**Finding the biaxial strain in the (11-20) plane at which ZnCd7S8 (P3m1) reaches a target density**

The biaxial strain in the (11-20) plane is sought at which the density of ZnCd7S8 (P3m1) reaches 4.74 g/cm³, within 0.01 g/cm³. This is answered by calculations with PBEsol in GPAW. Available settings: -0.8, 0, +0.8 and +1.6 %. No other settings can be run.

The starting point is 0 %. There, 4.81 g/cm³ is found. +0.8 % is chosen next. The reason is that the current value is too high and stretching a crystal usually lowers its density. The run at +0.8 % gives 4.78 g/cm³. The last two runs are joined by a straight line. It meets the target at about +1.87 %. At +1.6 %, the nearest setting, 4.74 g/cm³ is found. This is within the tolerance, and the search ends.